Calculations with PBE+D3(BJ) in GPAW 26.7.0 were performed for one candidate at a time, to identify which of 11 crystals with the wurtzite structure has a lattice parameter c of 6.563 Å within 0.100 Å. Known values of the mean atomic mass for the candidates are as follows.

| candidate | mean atomic mass (u) |
|---|---|
| ZnO | 41 |
| InAs | 95 |
| ZnTe | 96 |
| AuBr | 138 |
| ZrCl | 63 |
| CuSe | 71 |
| CdSe | 96 |
| ZnS | 49 |
| HgSe | 140 |
| ZnSe | 72 |
| MgO | 20 |

Earlier results for crystals with the wurtzite structure show that those with a higher mean atomic mass mostly have a larger lattice parameter c. This trend guided the choice of candidates.

First, ZnO was calculated. The result is 5.257 Å. Since the value falls short of the target, ZnTe was taken next because of its higher mean atomic mass of 96 u. The result is 7.053 Å. Connecting the last two results by a straight line gives a mean atomic mass of about 81 u for the target. The next candidate, ZnSe (72 u), gives 6.559 Å. With this result within the tolerance, the search is complete. It required three runs.